Using VASP with PBEsol, runs at several settings were made to find the biaxial strain in the (001) plane at which the volume per atom of HfTi3N2 (Pmn2_1) is 13.10 Å³, within 0.03 Å³. Only the settings -2.4, -1.2, 0, +1.2 and +2.4 % were available for the runs.

The search begins at 0 %, where the result is 12.79 Å³. It is known that stretching a crystal usually gives it more volume. As the current value was too low, this pointed towards +1.2 %, and that run returned 12.95 Å³. The last two runs give a straight line that meets the target at roughly +2.3 %, and the run at the closest available setting, +2.4 %, gives 13.12 Å³. Since this result lies within the tolerance, the search was complete after three runs.